**Controlling the density of SiC (zinc blende) with the share of Si replaced by Mo: a worked exercise**

Problem: at which share of Si replaced by Mo does the density of SiC (zinc blende) reach 3.049 g/cm³, within 0.200 g/cm³? We answer this with calculations using PBE in GPAW 26.7.0. The allowed settings are 0, 25, 50, 75 and 100 %, and no others.

A first calculation at 100 % yields 6.999 g/cm³. The first setting lies at the end of the range. Its value is too high. So the search continues on the one side that is left, with 75 %. This gives 6.133 g/cm³. The direction is correct. The step was too small, so we try 25 %. This gives 4.144 g/cm³. The value moved toward the target without reaching it. So we go further, to 0 %. The result is 3.156 g/cm³. That completes the search. The answer is 0 %, with a value of 3.156 g/cm³, after four runs.

All runs from this exercise are collected in the following table. The order is the order of calculation.

```
share replaced (%)  density (g/cm³)
100                           6.999
75                            6.133
25                            4.144
0                             3.156
```